The question is which biaxial strain in the (001) plane gives VC (rock salt) a Fermi velocity of 4.85 ×10⁵ m/s, to within 0.02 ×10⁵ m/s. I answered it with rev-vdW-DF2 calculations in CP2K 2026.2. Runs are only available at -2, -1, 0, +1 and +2 %.

I started at -1 % and got 4.77 ×10⁵ m/s. That falls short, and the direction isn't clear from one run. At -2 % I get 4.86 ×10⁵ m/s. Close enough to 4.85 ×10⁵ m/s, so that ends the search after two runs. An interpolation between the runs puts exactly 4.85 ×10⁵ m/s at about -1.89 %.